Question: at what share of O replaced by S does the volume per atom of CaZnO2 (Pmmn) reach 17.10 Å³, within 0.30 Å³? I answered this with PBEsol calculations in VASP 6.6.1. Only 0, 25, 50, 75 and 100 % can be run, and nothing in between.

The initial calculation at 25 % gives 13.80 Å³. Below the target, and one run cannot tell which way to move. At 75 %: 17.58 Å³. The target lies between the results at 25 % and 75 %, so next is 50 %: 16.89 Å³. That is within the tolerance of the target, so the search stops here after three runs.